## A search over biaxial strain in the (001) plane for a target band gap of GaP (zinc blende)

We determine the biaxial strain in the (001) plane for which the band gap of GaP (zinc blende) equals 1.114 eV within 0.020 eV, and we do so by running PBEsol calculations in Elk. We can only run the calculations at -3, -2, -1 and 0 %.

At -2 %, our first run yields 1.234 eV. This is too high, and one run does not show which way to move, so we make a second run at -3 %. It gives 1.118 eV. The search stops here, with two runs in total, because this value matches 1.114 eV closely enough.